I looked for a band gap of 0.8 eV, within 0.1 eV, among 9 crystals that contain calcium. Each candidate was calculated in turn, using rSCAN in VASP.

The table lists the mean nearest-neighbour distance of every candidate. These values come from earlier calculations.

```
candidate           structure  mean nearest-neighbour distance (Å)
Ba2Ca2BiSbS              I4mm                               3.0295
CaSnO3                    R-3                               2.1033
CaZnSe2                  P3m1                               2.5466
CaPbP2                  I-42d                               2.6633
Ca2Pb2BiSbS              I4mm                               2.8595
CaSnO3       cubic perovskite                               2.1749
CaGeS2                   R-3m                               2.7749
Ca3SeC                  Pm-3m                               2.6709
Ba4CaO5                  I4/m                               2.5649
```

For crystals that contain calcium, earlier results show a clear trend. A larger mean nearest-neighbour distance usually means a smaller band gap. So I picked candidates with that in mind.

1. First up was CaZnSe2. The result was 1.8 eV.
2. The result was above the target. So I went to a larger mean nearest-neighbour distance and chose CaGeS2 (2.7749 Å). That gave 1.9 eV.
3. CaGeS2 went the wrong way, despite the rule of thumb. Mean nearest-neighbour distance clearly isn't the whole story. The search continued. Since the result was too high, we chose Ba2Ca2BiSbS, with a larger mean nearest-neighbour distance of 3.0295 Å. It gave 0.8 eV.

This one fits, so I stopped here.